We want to find, among 10 crystals that contain sulfur, one with an effective electron mass of 0.09 mₑ, give or take 0.02 mₑ. I calculate the effective electron mass with optB88-vdW in SIESTA for one candidate after the other.

Here is the band gap of each candidate, as known from earlier calculations:

| candidate | structure | band gap (eV) |
|---|---|---|
| Mg7Se3S4 | R3m | 2.77 |
| Mg2Cd2TeS3 | P3m1 | 0.34 |
| MgZn2Se2S | I-4m2 | 1.97 |
| NaMn2InS4 | I-42m | 1.40 |
| Mg5TeSe2S2 | I-4m2 | 1.97 |
| GaInS2 | P-6m2 | 0.71 |
| Al2SeS | R3m | 1.34 |
| Na2LiBi3S6 | C2/m | 1.46 |
| MnCdSeS | Cm | 0.52 |
| Ga2In2Se3S | P3m1 | 0.31 |

In earlier results for crystals that contain sulfur, the ones with a larger band gap were mostly also the ones with a larger effective electron mass, and that guided the order of the search.

The first calculation, for GaInS2, gave 0.14 mₑ.

The result lies above the target. The next candidate was MnCdSeS, with a smaller band gap of 0.52 eV, and it gave 0.10 mₑ.

That matches the target of 0.09 mₑ within the tolerance, so this is the crystal I was looking for. It took two runs to find it.